**Searching among crystals of space group P-3m1 for a target volume per atom**

Task: among 16 crystals of space group P-3m1, find one with a volume per atom of 19.7 Å³ to within 0.4 Å³. Candidates are calculated one after another with MACE-MPA-0+D3(BJ) in MACE.

The candidates with their known mean atomic mass:

| candidate | mean atomic mass (u) |
|---|---|
| MgAl2C2 | 20 |
| ZrSn2S6 | 58 |
| Sr3SO2 | 54 |
| La2SO2 | 68 |
| K2GeF6 | 29 |
| BaSr2Zr3O9 | 49 |
| Ba2SrZrTi2O9 | 46 |
| LaLuO3 | 72 |
| ZrSn3Se8 | 90 |
| LaYAl2O6 | 38 |
| PtSnS4 | 74 |
| ZrHf4Ti3S16 | 61 |
| Mo2SeS3 | 61 |
| Sc2GaN3 | 34 |
| ScGa2InO6 | 40 |
| SrMg2N2 | 33 |

Among crystals of space group P-3m1, a higher mean atomic mass mostly goes with a larger volume per atom in earlier results. We use that to guide the choice. We started with ZrSn2S6. Its volume per atom comes out at 21.9 Å³. Too high, so we chose Ba2SrZrTi2O9, with a lower mean atomic mass of 46 u. It gives 13.3 Å³. The linear estimate points to a mean atomic mass of about 55 u. Closest among the rest is Sr3SO2, with 54 u. Result: 20.1 Å³. This is the crystal we were looking for, found after three runs.